Pressure as a route to a target lattice parameter a in Na2Te (antifluorite)

At which pressure does the lattice parameter a of Na2Te (antifluorite) reach 7.150 Å, within 0.040 Å? Calculations with PBEsol in VASP answer this. Runs could be performed at 0, 2, 4 and 6 GPa and at no other settings.

At 0 GPa, the first run yields 7.237 Å. The value so far was too high. Since pressure usually shortens the lattice parameters, the next run moved to 4 GPa, which gave 6.900 Å.

Next comes 2 GPa, between 0 GPa and 4 GPa, whose results enclose the target. It gives 7.042 Å. For the neighbouring settings 0 GPa and 2 GPa, the results fall on either side of 7.150 Å and both lie outside the tolerance. 0 GPa is the closer, with 7.237 Å. A straight line between the two results meets the target at about 0.9 GPa.